### Target band gap within a set of crystals of three elements

Which of 14 crystals of three elements has a band gap of 1.738 eV, within 0.080 eV? We calculate the band gap for one candidate at a time, with r2SCAN in GPAW 26.7.0. Relaxation of the structures was done earlier, with PBE. The candidates and their known mean atomic masses are listed below.

| candidate | mean atomic mass (u) |
|---|---|
| Zr3GeO8 (I-42m) | 39.52 |
| NbWSi4 (C2/m) | 64.85 |
| K8SeO3 (Pm-3m) | 36.65 |
| Na2AuAs (Cmcm) | 79.47 |
| CoAuSi2 (Pmn2_1) | 78.02 |
| In2PN (P-4m2) | 68.66 |
| Na2AgSb (Cmcm) | 68.90 |
| Al8Cu3Rh (C2) | 42.45 |
| Al4AsP3 (Cm) | 34.47 |
| LiGaSe2 (Ama2) | 58.65 |
| Ga3SbAs2 (P3m1) | 80.13 |
| Al3InP4 (P-43m) | 39.96 |
| NaMgSb (P4/nmm) | 56.35 |
| ZnRh2O4 (spinel) | 47.89 |

Among crystals of three elements, a higher mean atomic mass has mostly gone with a smaller band gap in earlier results, and the choice follows this.

Starting with Ga3SbAs2, we obtain a band gap of 0.000 eV. This is too low, so next is a crystal with a lower mean atomic mass: NaMgSb, with 56.35 u. It gives 1.475 eV. The last two results, joined by a straight line, point to a mean atomic mass near 52.11 u. Among those left, ZnRh2O4 at 47.89 u is closest, and it gives 1.266 eV. Contrary to the rule of thumb, ZnRh2O4 moved the result away from the target. Mean atomic mass alone does not decide it, and we go on. Since the value is too low, we pick Al8Cu3Rh, whose mean atomic mass is lower at 42.45 u. The result is 0.000 eV. Al8Cu3Rh goes against the expected trend and lands further from the target, so more than mean atomic mass matters here. The search continues. Since the value is too low, we pick K8SeO3, whose mean atomic mass is lower at 36.65 u. The result is 1.769 eV. This crystal fits the target within tolerance, so the search stops here.